The aim is the pressure at which the Grüneisen parameter of BaS (rock salt) comes to 1.32, within 0.01. The runs use LDA in Quantum ESPRESSO 7.5. Calculations are available only at 0, 0.5, 1 and 1.5 GPa.

At 0.5 GPa, the first run yields 1.36. This is too high, and a single run does not show which way to go. A second run at 0 GPa gives 1.39. By a linear estimate the target lies at about 1.17 GPa. The run at 1 GPa, the nearest setting, gives 1.32. This matches the target within the tolerance. The search ends here, after three runs.

All runs described above are listed below in the order they were made.

| pressure (GPa) | Grüneisen parameter at 300 K |
|---|---|
| 0.5 | 1.36 |
| 0 | 1.39 |
| 1 | 1.32 |